### Finding the biaxial strain in its plane that gives Sn2TeSe (single layer) a chosen film height

At which biaxial strain in its plane does the film height of Sn2TeSe (single layer) come to 9.38 Å, within 0.01 Å? I used HSE06 calculations in VASP 6.6.1 to find out. My runs can be set up at -2.4, -1.2, 0, +1.2 and +2.4 % and nowhere else.

I started at 0 %, which gives 9.33 Å. That is too low, and one run does not show which way to go, so I made a second run at +1.2 %. It gives 9.38 Å. The result meets the target of 9.38 Å within the tolerance, so the search ends after two runs.